Runs with GFN1-xTB in tblite 0.8.0 were made to find the pressure at which Nb (bcc) had a lattice parameter a of 3.30 Å, within 0.01 Å. The workflow allowed runs at 0, 4, 8 and 16 GPa and at no other settings.

The search began at 0 GPa, which gave 3.37 Å.

The current value was too high, and pressure usually shortens the lattice parameters. Accordingly, 8 GPa was chosen as the next setting. Its run gave 3.30 Å.

This met the target: at 8 GPa the value was 3.30 Å, after two runs in total.